Memo: pressure needed to reach a target effective electron mass for AsCl5 (C2/m)

Question: at which pressure does the effective electron mass of AsCl5 (C2/m) reach 0.49 mₑ, within 0.01 mₑ? Calculations with HSE06+D3 in VASP are used to answer it. Runs are available only at 0, 0.5, 1, 1.5 and 2 GPa.

First, at 0 GPa: 0.59 mₑ. The first run used the setting at one end of the range, and its value came out too high. Only settings on one side remain, so 0.5 GPa is next. It gives 0.56 mₑ.

Drawing a straight line through the last two results puts the target near 1.67 GPa. At 1.5 GPa, the nearest setting available, the result is 0.51 mₑ. The next setting comes from a straight line through the last two runs, which hits the target at roughly 1.90 GPa. Nearest available is 2 GPa, with 0.49 mₑ. The result meets the target (0.49 mₑ) within tolerance. Search complete.

All runs described above are listed below in the order they were made.

```
pressure (GPa)  electron mass (mₑ)
0                             0.59
0.5                           0.56
1.5                           0.51
2                             0.49
```